# Finding a crystal with a set defect formation energy among aluminium vacancies

Which of 10 aluminium vacancies has a defect formation energy of 3.09 eV, within 0.30 eV? I calculate the defect formation energy one candidate at a time with r2SCAN in VASP. Earlier calculations supply the following outward shifts of the neighbours for the candidates.

```
candidate   crystal structure                                                defect  mean outward shift of neighbours (Å)
Al4Ga2PN5                P3m1            Al vacancy (site 3 of 4), cell of 35 atoms                                 0.394
Al10WMo                  P312            Al vacancy (site 3 of 5), cell of 35 atoms                                -0.021
AlBSb2                    R3m                          Al vacancy, cell of 27 atoms                                -0.315
Al2InN3                  P3m1            Al vacancy (site 3 of 4), cell of 47 atoms                                 0.197
Al3Ru2                 I4/mmm  Al vacancy (next to 9 Al and 5 Ru), cell of 24 atoms                                -0.031
AlIn2AsP2                Imm2                          Al vacancy, cell of 29 atoms                                -0.156
TiAl2                I4_1/amd  Al vacancy (next to 6 Al and 6 Ti), cell of 23 atoms                                -0.020
Al2SiO5                  Pnma            Al vacancy (4-fold site), cell of 31 atoms                                 0.108
Al5AsP4                  Imm2   Al vacancy (next to 1 As and 3 P), cell of 29 atoms                                 0.005
Al3GaBiAs3                R3m  Al vacancy (next to 1 As and 3 Bi), cell of 31 atoms                                -0.296
```

Among aluminium vacancies, a larger outward shift of the neighbours has mostly gone with a higher defect formation energy in earlier results. This guides which candidate I try next. The first candidate is the Al vacancy in Al4Ga2PN5, and its defect formation energy comes out as 7.19 eV. That is too high, so I turn to a crystal with a smaller outward shift of the neighbours: the Al vacancy in Al2InN3, at 0.197 Å. It gives 9.25 eV. The Al vacancy in Al2InN3 moved the result further from the target, so the outward shift of the neighbours alone is not a reliable guide. Being too high, the result leads to the Al vacancy in Al3Ru2, a candidate with a smaller outward shift of the neighbours of -0.031 Å. Its calculation gives 3.28 eV. This is the crystal I was looking for, so the search ends here.